We ask at which strain along [100] under uniaxial stress the minimum direct gap of Si2GeN4 (Imma) reaches 1.795 eV, within 0.009 eV, and answer with PBEsol calculations in GPAW 26.7.0. Runs are available at -1.2, 0, +1.2 and +2.4 % and at no other setting.

At 0 %, the first calculation yields 1.853 eV.

The result is too high. One point does not fix the direction, so we test −1.2 %, which yields 1.922 eV.

The last two runs define a straight line that hits the target at about +1.0 %. We calculate at the nearest available setting, +1.2 %, which gives 1.791 eV.

The value is close enough to the target, so the search concludes after three runs.

The table below lists every run described above, in the order we carry them out.

| strain (%) | minimum direct gap (eV) |
|---|---|
| 0 | 1.853 |
| −1.2 | 1.922 |
| 1.2 | 1.791 |